Searching among crystals of space group I4/mmm for a given mean nearest-neighbour distance

Among 15 crystals of space group I4/mmm, which one has a mean nearest-neighbour distance equal to 3.04 Å, to within 0.03 Å? We answer this by calculating the mean nearest-neighbour distance of candidates in turn, using PBEsol in CP2K 2026.2. We start from the following table, which gives the known mean atomic mass of each candidate.

```
candidate  mean atomic mass (u)
SrNi2As2                  70.97
CaCo2Ge2                  60.64
AlCu2                     51.36
SrCa2F6                   31.31
Ta2S5                     74.60
TiMo2                     79.92
AlAu2                    140.31
NbNi3                     67.25
Cs5Sr2Bi3                146.67
SnPb4Se5                 134.24
TaPd3                    125.05
Sr2MoO4                   47.88
AlAg2                     80.91
Al3Sn                     49.91
ZrPd2                    101.35
```

Among crystals of space group I4/mmm, a higher mean atomic mass has mostly gone with a larger mean nearest-neighbour distance in earlier results, and this guides which candidate to try.

Take TiMo2 first. Its calculated mean nearest-neighbour distance is 2.69 Å. The target has not been reached, and so the next choice is TaPd3, with a higher mean atomic mass (125.05 u). This gives 2.75 Å. That is too low, so we turn to a crystal with a higher mean atomic mass: Cs5Sr2Bi3, whose mean atomic mass is 146.67 u. It gives 3.78 Å. The straight line through the last pair of results reaches the target at a mean atomic mass of about 131.14 u. We therefore take SnPb4Se5, whose mean atomic mass is 134.24 u, and find 3.05 Å. This is the crystal that meets the target of 3.04 Å, and we stop after four runs.